**A crystal among crystals of space group I-42d with the target minimum direct gap**

To find which of 17 crystals of space group I-42d has a minimum direct gap within 0.080 eV of 3.605 eV, I calculated the candidates in turn with PBEsol, using FLEUR. The structures themselves come from an earlier relaxation with r2SCAN. Here are the candidates with their mean atomic mass, which I had beforehand:

| candidate | mean atomic mass (u) |
|---|---|
| MgSiP2 | 29 |
| AlCuS2 | 39 |
| BeSnP2 | 47 |
| MgGeN2 | 31 |
| Ga2SiS | 50 |
| MgSiAs2 | 51 |
| ZnSnP2 | 62 |
| InAgS2 | 72 |
| LiInS2 | 46 |
| AgGaS2 | 60 |
| MgZnS2 | 38 |
| AgPN2 | 42 |
| LiGaTe2 | 83 |
| MgSiN2 | 20 |
| Mg2TeSe | 64 |
| CuBSe2 | 58 |
| AlAgSe2 | 73 |

From what we already know about crystals of space group I-42d, a smaller minimum direct gap usually comes with a higher mean atomic mass. That guided the next pick.

The first candidate was LiInS2. Its minimum direct gap is 2.132 eV. That was too low. I tried MgSiN2 next, with a mean atomic mass of 20 u, which is lower, and found 3.581 eV. So this is the crystal I was looking for, and I stopped after two runs.